### Screening crystals of space group P4/mmm for a target mean nearest-neighbour distance

Worked exercise: from a list of 9 crystals of space group P4/mmm, identify one with a mean nearest-neighbour distance of 2.8843 Å, give or take 0.0400 Å. The calculations use PBE+D3 in GPAW 26.7.0 and are done one by one. We start from the following table, which gives the known mean atomic mass of each candidate.

| candidate | mean atomic mass (u) |
|---|---|
| MgAlHC | 16.1 |
| Mg3ZnSe4 | 56.8 |
| Mg3ZnO4 | 25.3 |
| LiGaO2 | 27.2 |
| Li2InPb | 84.0 |
| Li2GaPb | 72.7 |
| Mg3ZnS4 | 33.3 |
| Li2SnPb | 84.9 |
| CsKBr2 | 83.0 |

Previous results for crystals of space group P4/mmm suggest that a higher mean atomic mass generally accompanies a larger mean nearest-neighbour distance. The choice of candidate is guided by this. We begin with Mg3ZnSe4, and its mean nearest-neighbour distance is found to be 2.6864 Å. The target has not been reached, and so the next choice is Li2GaPb, with a higher mean atomic mass (72.7 u). This gives 2.8884 Å. This crystal is therefore the one we wanted, found after two runs.